I look for the biaxial strain in the (0001) plane at which the minimum direct gap of W2Te3Se (P3m1) comes to 1.10 eV, within 0.01 eV, using LDA in GPAW. The geometries used here had been relaxed with rev-vdW-DF2 in advance. Runs were possible only at -2.4, -1.6, -0.8 and 0 %, so the answer is limited to these settings.

The run at 0 % comes first and gives 0.85 eV. The first run uses the setting at one end of the range and gives a value that is too low. Only settings on one side remain, so −1.6 % comes next. It gives 1.03 eV. The last two runs, joined by a straight line, point to about −2.22 %. I take −2.4 % as the nearest setting and obtain 1.09 eV. With this, the search is done. The result is within the tolerance, and it took three runs.